The question here is which of 11 crystals of space group P6/mmm has a shear modulus of 71.3 GPa, within 8.0 GPa. We calculate the shear modulus for one candidate at a time, using PBEsol in the unnamed code.

Earlier calculations provide the volume per atom of every candidate, as summarized in the following table.

```
candidate	volume per atom (Å³)
ThRu3B2	13.241
LaPd5	17.933
HfB2	9.733
NbSi2	14.436
Ni3AuSn2	16.366
CaPd5	17.493
GaCo3Ge2	13.427
SrPd5	18.074
Cu3W4	13.703
Al2Mo	14.852
VB2	7.663
```

In crystals of space group P6/mmm, as earlier results show, the shear modulus mostly decreases as the volume per atom becomes larger. This served as our guide in the search. The first candidate is LaPd5, and its shear modulus comes out as 54.2 GPa. The result is below the target. We therefore pick Ni3AuSn2, whose volume per atom is smaller at 16.366 Å³, and obtain 53.1 GPa. Ni3AuSn2 did not behave as the rule of thumb predicts, so the volume per atom is not all that counts. The search continues from here. Since the value is too low, the next choice is NbSi2, with a smaller volume per atom of 14.436 Å³. Its result is 49.0 GPa. Here the result for NbSi2 went against the trend in volume per atom, moving away from the target. We take this into account and continue. Since the value is too low, the next choice is GaCo3Ge2, with a smaller volume per atom of 13.427 Å³. Its result is 93.1 GPa. The next candidate is chosen with a straight line through the last two results, which meets the target at a volume per atom of about 13.926 Å³. This is closest to Cu3W4 (13.703 Å³), which gives 65.8 GPa. This crystal is the one the search was after. Finding it took five runs in total.